Finding the biaxial strain in the (110) plane that gives TaC (rock salt) a chosen density

For TaC (rock salt), the density should reach 14.659 g/cm³, within 0.010 g/cm³. The task is to find the biaxial strain in the (110) plane at which this happens. Each run is an MS-PBEl calculation in VASP. The calculations can only be done at -1.5, -1, -0.5 and 0 %.

A first run is made at 0 %. It gives 14.469 g/cm³.

So far the result is too low. Since stretching a crystal usually lowers its density, the next setting should be -0.5 %. The run with -0.5 % gives 14.562 g/cm³.

I drew a straight line through the last two results. It meets the target at about -1.02 %. The nearest setting is -1 %, which gives 14.657 g/cm³.

This is within the tolerance. The search is complete.